Problem: which of 8 films with (101) faces that contain tellurium has a surface energy of 0.21 J/m², to within 0.01 J/m²? We calculate the surface energy with PBEsol in VASP, one candidate at a time.

Previous calculations have already given the mean nearest-neighbour distance of all candidates, summarised below.

| candidate | crystal structure | film | mean nearest-neighbour distance (Å) |
|---|---|---|---|
| NaInTe2(101) | I4/mcm | 5.4 Å | 2.89 |
| Nd2TeO2(101) | I4/mmm | 3.8 Å | 2.36 |
| InTe(101) | I4/mcm | 10.8 Å | 2.88 |
| Sm2TeO2(101) | I4/mmm | 7.5 Å | 2.40 |
| Bi2TeO2(101) | I4/mmm | 3.8 Å | 2.31 |
| GaTlTe2(101) | I4/mcm | 7.9 Å | 2.74 |
| KAlTe2(101) | I4/mcm | 10.7 Å | 2.80 |
| TeO2(101) | P4_32_12 | 8.1 Å | 1.91 |

Previous results for films with (101) faces that contain tellurium indicate that the surface energy is mostly lower when the mean nearest-neighbour distance is larger. That helps us choose among the candidates. We start with Nd2TeO2(101) and obtain 0.70 J/m². That is too high, so the next candidate has a larger mean nearest-neighbour distance: NaInTe2(101), with 2.89 Å. It gives 0.21 J/m². This crystal matches the target of 0.21 J/m², and the search ends after two runs.